**Finding the uniaxial strain along z that gives GaCuSe2 (chalcopyrite) a chosen pressure**

At which uniaxial strain along z does the pressure of GaCuSe2 (chalcopyrite) reach -0.4 GPa, within 0.1 GPa? We answer this with PBE calculations in the unnamed code. We can run the calculation only at +0.75, +1.5, +2.25 and +3 %.

At +2.25 %, the starting point, the calculation yields -1.3 GPa. So far the value is too low. Given that stretching a crystal lowers the pressure in it, the search turns to +1.5 %, where the calculation yields -0.9 GPa. A straight line through the two latest runs meets the target near +0.56 %. The closest setting on offer is +0.75 %. It returns -0.4 GPa. With this value inside the tolerance, the search stops. It takes three runs in all.